**Which crystal to pick among crystals that contain silicon for a target density**

Among 14 crystals that contain silicon, the task is to find one with a density of 7.27 g/cm³, within 0.20 g/cm³. Candidates were run with LDA in SIESTA 5.4.2, one by one. Below are the candidates with their mean atomic mass, a property known in advance.

```
candidate     structure  mean atomic mass (u)
SiGeSn2            P3m1                 84.53
Co2Ni3Si10         Immm                 38.32
TiSi2C3          P6_3mc                 23.34
Ti3VSi8            Amm2                 34.94
Ti2SiGeO8         I-4m2                 27.04
Co2NiPdSi3Ge         Pm                 54.98
Si2SnC2              Cm                 39.78
Hf2Si3Sn2C3         R3m                 71.47
Si3Sn2C5            R3m                 38.17
Si3C2               R3m                 21.66
Mn2MoSi         Heusler                 58.48
TiPdSi2          P2_1/m                 52.61
Si7Ge3SnC5           Pm                 37.08
CoPtRu2Si4           Pm                 71.06
```

For crystals that contain silicon, previous calculations suggest a simple rule: where the mean atomic mass is higher, the density is mostly higher. The next candidate is picked accordingly.

Starting with TiPdSi2, the calculated density is 6.07 g/cm³. The result lies below the target. We therefore moved to a higher mean atomic mass and tried CoPtRu2Si4 (71.06 u), which gives 9.08 g/cm³. A straight-line estimate through the last two results lands at a mean atomic mass of about 59.97 u. Since Mn2MoSi, at 58.48 u, is closest among the rest, it was run next and gave 8.40 g/cm³. Since the value is too high, the next candidate should have a lower mean atomic mass. That is Co2NiPdSi3Ge, at 54.98 u, and it yields 7.39 g/cm³. This crystal is the one we were looking for, so the search stops here.